Which biaxial strain in the (100) plane gives SiGeO4 (P-42_1m) the minimum direct gap I want

This page records a search for the biaxial strain in the (100) plane that brings the minimum direct gap of SiGeO4 (P-42_1m) to 2.80 eV (tolerance 0.03 eV), using PBEsol in CP2K. The only settings available for runs are -1.6, -0.8, 0, +0.8 and +1.6 %.

I started at 0 %, which gives 2.92 eV. The value is above the target. To see which direction lowers it, I ran -0.8 % next and got 3.07 eV. By a straight line through the two latest results the target lies at about +0.64 %. At +0.8 %, the closest available, I get 2.78 eV. This meets the target of 2.80 eV within the tolerance, and I stopped after three runs.

For reference, I have collected all of these runs below in the order I ran them.

| strain (%) | minimum direct gap (eV) |
|---|---|
| 0 | 2.92 |
| -0.8 | 3.07 |
| 0.8 | 2.78 |